Screening films that contain cadmium for a chosen work function

Goal: find, among 14 films that contain cadmium, one with a work function of 3.797 eV (±0.050 eV). Each candidate is calculated in turn with PBE in VASP. Each candidate's mean nearest-neighbour distance, from earlier calculations:

| candidate | crystal structure | film | mean nearest-neighbour distance (Å) |
|---|---|---|---|
| Mg4CdAg5(110) | P4/mmm | 9.5 Å | 2.860 |
| MnCdTe2(10-10) | P-3m1 | 11.0 Å | 2.906 |
| CdSe(001) | rock salt | 8.6 Å | 2.819 |
| Mg3Cd(0001) | P6_3/mmc | 10.1 Å | 3.144 |
| MgZn2CdO4(010) | Amm2 | 4.0 Å | 1.966 |
| CdAg2Sn(010) | P2_1/m | 4.8 Å | 2.967 |
| CaCdSb4(010) | – | 9 Å, Cd at the surface | 2.935 |
| Mg5Cd(010) | C2/m | 14.3 Å | 3.092 |
| CdNiSb4(001) | P2_1/c | 9.9 Å | 2.642 |
| Ti2Cd(110) | I4/mmm | 10.1 Å | 2.813 |
| Mg3Zn5Cd2(100) | – | 8 Å, Cd at the surface | 2.765 |
| HfCdAu2Sn2(11-20) | R3m | 4.6 Å | 2.771 |
| Mg2Cd(001) | Cmcm | 12.6 Å | 3.078 |
| MgCd2O3(10-10) | P-3m1 | 11.2 Å | 2.164 |

Earlier results for films that contain cadmium show that a larger mean nearest-neighbour distance mostly goes with a smaller work function, which guides the choice here.

CdAg2Sn(010) goes first and gives a work function of 4.155 eV.

Above the target. A larger mean nearest-neighbour distance is tried with Mg3Cd(0001) (3.144 Å), which gives 3.833 eV.

So this one matches 3.797 eV, and the search ends here.